I ask at which share of Si replaced by C the volume per atom of Si3Ge4Sn3 (R3m) reaches 23.1 Å³, within 0.3 Å³, and answer this with LDA calculations in CP2K. Only the settings 0, 16.7, 50, 83.3 and 100 % could be computed, so the answer has to be chosen from among them.

A first calculation at 83.3 % results in 19.0 Å³. This is too low, and a single run does not show which direction to take, so I run a second calculation at 50 %. It gives 20.9 Å³. A linear estimate from the last two points gives about 11 %. I therefore run at 16.7 %, the nearest available setting, and get 23.1 Å³. The result agrees with 23.1 Å³ within the tolerance, which concluded the search. In total I made three runs.